Among 10 crystals that contain niobium, we look for one with a formation energy of −1.158 eV/atom, to within 0.090 eV/atom. Candidates are calculated one after another with HSE06 in the unnamed code. Earlier calculations give the volume per atom for each candidate, as listed below.

| candidate | structure | volume per atom (Å³) |
|---|---|---|
| BaSrCa2Nb2O9 | P-3m1 | 15.63 |
| HfNb3CN3 | Pm-3m | 10.90 |
| NbW4Mo | C2/m | 16.01 |
| Ta3NbB4 | Pm-3m | 12.01 |
| NbAl6Mo | P4/mmm | 15.26 |
| TaNb2W5 | I4/mmm | 16.42 |
| NbInO4 | P2/c | 12.01 |
| NbGaN2 | P3m1 | 12.38 |
| ZrHfNb2N4 | P3m1 | 11.05 |
| Nb2PtSi2 | Immm | 15.14 |

In earlier results for crystals that contain niobium, the volume per atom and the formation energy mostly rise together: a larger volume per atom, a higher formation energy. This trend guides the search among the candidates.

1. The search begins with NbAl6Mo, which gives −0.409 eV/atom.
2. Too high. Next is a crystal with a smaller volume per atom, namely NbGaN2 (12.38 Å³), which gives −0.433 eV/atom.
3. The value is above the target. The next candidate, HfNb3CN3, has a smaller volume per atom of 10.90 Å³ and yields −1.136 eV/atom.

This is the crystal that was looked for. The search took three runs.